The target is a lattice parameter a of 14.133 Å ± 0.010 Å for Hf6CN5 (C2/m). The share of Hf replaced by Zr is varied, and each setting is evaluated with r2SCAN in VASP 6.6.1. Runs can be carried out at 0, 16.7, 66.7, 83.3 and 100 % and at no other settings.

The search was started at 16.7 %, where a value of 14.023 Å was obtained. The value falls short of the target, and with a single point the direction of change is unknown. A second calculation at 0 % gave 13.975 Å. Joining the last two results by a straight line puts the target at roughly 55 %. At 66.7 %, the nearest available setting, the result was 14.131 Å. This lies within the tolerance, and the search was completed.